This search addresses the strain along [001] under uniaxial stress at which Ba2ZrTiO6 (P4/mmm) attains a transverse strain of -0.369 % (tolerance 0.040 %), using UPET 0.3.1 at the PET-OMAD-S level. The accessible settings were limited to -1.6, -0.8, +0.8 and +1.6 %, and no intermediate values were considered.

A value of 0.186 % results from the initial calculation at -0.8 %. The current value was too high. Given that a crystal that is stretched in one direction usually shrinks across it, a run at +1.6 % was carried out, and -0.350 % was found. With this value, the target of -0.369 % is reached within the tolerance after two runs, and the search was stopped.